### Exercise: the pressure that gives Pb5Te4S (I4/mmm) a chosen change in volume per atom

Problem: for Pb5Te4S (I4/mmm), which pressure brings the change in volume per atom to −4.3 % within 0.3 %? Each trial is a PBE calculation in CP2K 2026.2. The search is restricted to 1, 2, 3 and 4 GPa, since no other settings can be run.

Run 1, at 3 GPa, gives −6.3 %. One run below the target fixes no direction, so a second is made at 1 GPa, giving −2.3 %. A linear estimate gives about 2.0 GPa. The nearest setting that can be run is 2 GPa. It gives −4.4 %. Close enough to −4.3 %, within the tolerance. Done.